At what biaxial strain in the (11-20) plane does the mean nearest-neighbour distance of Hf3Sn3N8 (R-3m) come to 2.091 Å, within a tolerance of 0.002 Å? Calculations with PBEsol in VASP are used to find out. For this question the available runs cover -2, -1, 0, +1 and +2 % only.

The search begins at +1 %, where the result is 2.125 Å. Given that stretching a crystal usually moves its atoms apart, a result that is too high calls for a move toward 0 %. The run there gives 2.114 Å. A straight line through the last two runs reaches the target at about -2.1 %. The nearest available setting is -2 %, which gives 2.091 Å. With this the result falls inside the tolerance, so no further runs are needed.